**Which of the crystals of four elements had the minimum direct gap we wanted**

Among 13 crystals of four elements, we looked for a crystal whose minimum direct gap came to 1.93 eV, to within 0.20 eV, running G0W0@PBEsol in VASP 6.6.1 for one candidate at a time. The structures we used had already been relaxed with PBE, a different method from the one used here. This was the mean atomic mass we already knew for each candidate:

```json
[
  {"candidate": "Sc2GaInO6", "structure": "P-3m1", "mean atomic mass (u)": 37},
  {"candidate": "Zr2Co2BiSb", "structure": "R3m", "mean atomic mass (u)": 105},
  {"candidate": "LaZnPO", "structure": "P4/nmm", "mean atomic mass (u)": 63},
  {"candidate": "AlGa2InP4", "structure": "Pm", "mean atomic mass (u)": 51},
  {"candidate": "Ti2NiPtSn2", "structure": "R3m", "mean atomic mass (u)": 98},
  {"candidate": "ZrHfTi2O8", "structure": "I-4", "mean atomic mass (u)": 41},
  {"candidate": "CdSi2SnO7", "structure": "C2", "mean atomic mass (u)": 36},
  {"candidate": "YSc2AlN4", "structure": "Cm", "mean atomic mass (u)": 33},
  {"candidate": "ScAl2GaO6", "structure": "R3", "mean atomic mass (u)": 26},
  {"candidate": "ZnCdSeS", "structure": "P3m1", "mean atomic mass (u)": 72},
  {"candidate": "CsRbSiF6", "structure": "F-43m", "mean atomic mass (u)": 40},
  {"candidate": "K2TaNbO6", "structure": "Fm-3m", "mean atomic mass (u)": 45},
  {"candidate": "AlGa2B3N6", "structure": "P3m1", "mean atomic mass (u)": 24}
]
```

Earlier results for crystals of four elements showed that those with a higher mean atomic mass mostly had a smaller minimum direct gap. We used that to guide the choice.

First up was Ti2NiPtSn2. Its minimum direct gap was 1.24 eV. The value was too low. Next came ZnCdSeS, a crystal with a lower mean atomic mass (72 u), and it gave 1.89 eV. So this crystal was the one, and the search ended.